A value of the pressure is looked for at which the density of ZnS (P6_3mc) lies within 0.02 g/cm³ of 4.54 g/cm³. The calculations are done in SIESTA with LDA. It should be kept in mind that runs are possible at 0, 2, 4, 6 and 8 GPa and at no other settings.

To begin with, a calculation is made at 0 GPa. It gives 4.27 g/cm³. A value that is too low has been obtained. As pressure raises the density, the next run is made at 2 GPa. This run yields 4.36 g/cm³.

If a straight line is drawn through the last two results, the target is reached at about 6.0 GPa. The run is made at the nearest available setting, 6 GPa, and gives 4.54 g/cm³. The difference from the target, 4.54 g/cm³, is now within the tolerance, so the search can be ended.